### Finding the biaxial strain in the (001) plane that gives NaBr (rock salt) a set band gap

At which biaxial strain in the (001) plane does the band gap of NaBr (rock salt) come to 5.366 eV, within 0.010 eV? We find out with HSE06 in VASP. The geometries are those relaxed with PBEsol, not with the method used for the values. We restrict the search to the settings we can compute, which are 0, +1.5, +3 and +4.5 %.

Run one uses 0 % and yields 5.444 eV.
The first run used a setting at one end of the range and gave a value that is too high. Only settings on one side remain. The next run therefore uses +3 %, which gives 5.281 eV.
Fit a straight line to the last two points. It predicts the target at about +1.4 %. At +1.5 %, the nearest setting, we obtain 5.360 eV.
That is close enough to 5.366 eV, and we stop here after three runs.